The minimum direct gap of LiNbO3 (R3c) as a function of biaxial strain in the (0001) plane

We search for the biaxial strain in the (0001) plane that brings the minimum direct gap of LiNbO3 (R3c) to 10.621 eV, with a tolerance of 0.005 eV. Each run uses LC-ωPBE in VASP. Structure relaxation was done separately, with r2SCAN, before these runs. Only the settings -2, -1, 0, +1 and +2 % are available for runs.

A first run at 0 % returns 10.578 eV. Since the value is too low and the direction is unknown, we try +2 %. This gives 10.518 eV. Fitting a straight line to the last two results puts the target near -1.4 %. The run at -1 %, the nearest setting, gives 10.603 eV. The last two runs define a line that meets the target near -1.6 %. Running at -2 %, the nearest setting, gives 10.621 eV. The deviation from the target of 10.621 eV is within the tolerance, so no further runs are needed.

The following table summarizes every run in the order in which it was performed.

```
strain (%)  minimum direct gap (eV)
0                            10.578
2                            10.518
-1                           10.603
-2                           10.621
```